# Which of the crystals that contain tin has the wanted minimum optical phonon frequency?

We search 10 crystals that contain tin for a minimum optical phonon frequency of 60.78 cm⁻¹, within 4.00 cm⁻¹, using PBE+D3 calculations in CP2K 2026.2, one candidate after another. The mean atomic mass of each candidate is already known and is listed below:

| candidate | mean atomic mass (u) |
|---|---|
| SnPbO2 (P4mm) | 89 |
| CdSnN2 (P-4m2) | 65 |
| SiSnC2 (R3m) | 43 |
| CaGaSnH (P3m1) | 57 |
| SnPbBr6 (R3) | 101 |
| ZnSnBr6 (R3) | 83 |
| SiSnC2 (P6_3mc) | 43 |
| SnBi4 (I4/mmm) | 191 |
| SiGeSn2 (P-4m2) | 85 |
| SnSeS (P2/m) | 77 |

Among crystals that contain tin, earlier results show that a higher mean atomic mass mostly goes with a lower minimum optical phonon frequency. We use this to choose the next candidate.

1. We start with SiSnC2 (R3m). Its minimum optical phonon frequency comes out as 124.62 cm⁻¹.
2. The result is too high, so the search moves to a higher mean atomic mass. For SnPbBr6, with 101 u, the value is 29.49 cm⁻¹.
3. Taking a straight line through the last two points, the target falls at a mean atomic mass of about 82 u. Nearest among the rest is ZnSnBr6 at 83 u, giving 63.07 cm⁻¹.

This crystal matches the target of 60.78 cm⁻¹ within the tolerance, so it is the one we were looking for.